The question here is at which biaxial strain in the (001) plane the volume per atom of PtS (P4_2/mmc) reaches 18.10 Å³, within 0.03 Å³. It is answered with PBEsol calculations in VASP 6.6.1. Calculations for this entry are available only at -3, -2, -1 and 0 %.

A first calculation at 0 % returns 18.30 Å³. So far the result is too high. It is known that stretching a crystal usually gives it more volume, so -2 % is the natural next step, and it gives 17.89 Å³.

By a linear estimate from the last two runs, the target should lie near -1.0 %. Using the closest available setting, -1 %, gives 18.09 Å³. This meets the target of 18.10 Å³ within the tolerance, and the search is complete.